Which of 13 crystals of two elements has a shear modulus of 45.03 GPa, within 3.00 GPa? The shear modulus is calculated for one candidate at a time with CHGNet 0.3.0 in the chgnet package.

The mean nearest-neighbour distances of the candidates come from earlier calculations. They are as follows.

| candidate | structure | mean nearest-neighbour distance (Å) |
|---|---|---|
| Al2O3 | R3m | 1.88 |
| AlN | rock salt | 2.03 |
| CuAu | P4/mmm | 2.71 |
| LaIn3 | Cu3Au type | 3.39 |
| ScAl2 | cubic Laves | 2.83 |
| AlSb | wurtzite | 2.69 |
| Rb2Te | antifluorite | 3.73 |
| Fe3Si | Cu3Au type | 2.49 |
| Be5Pt | F-43m | 2.23 |
| InN | rock salt | 2.36 |
| FeNi | P4/mmm | 2.49 |
| Mg2Sn | antifluorite | 2.95 |
| HgS | rock salt | 2.79 |

Earlier results for crystals of two elements show that a larger mean nearest-neighbour distance mostly goes with a lower shear modulus. This guides the choice of candidates. Starting with Rb2Te gives 3.14 GPa. The value falls short. Moving to a smaller mean nearest-neighbour distance, the next candidate is LaIn3 (3.39 Å). It gives 3.28 GPa. This is too low. A crystal with a smaller mean nearest-neighbour distance is next: ScAl2, with 2.83 Å. It gives 12.21 GPa. Below the target. The search turns to InN, whose mean nearest-neighbour distance is 2.36 Å, a smaller value. Its result is 34.49 GPa. By a straight line through the last two results, the target lies at a mean nearest-neighbour distance of about 2.14 Å. Among those not yet calculated, Be5Pt is closest, with 2.23 Å. Its result is 46.74 GPa. This crystal is the one sought. The search ends.